# Pressure as a control on the lattice parameter b of AlB3N4 (Imm2)

Using PBE+D3(BJ) in VASP 6.6.1, we look for the pressure that brings the lattice parameter b of AlB3N4 (Imm2) to 12.33 Å, allowing a tolerance of 0.02 Å. It should be kept in mind that the calculations were restricted to 0, 0.5, 1 and 1.5 GPa.

Starting at 0 GPa, the result is 12.68 Å.

The current value is too high, and the physics offers a clear guide here: pressure usually shortens the lattice parameters. Following this, the search turns to 1 GPa, where the value is 12.33 Å. The value falls within the tolerance, and the search stops here, having used two runs.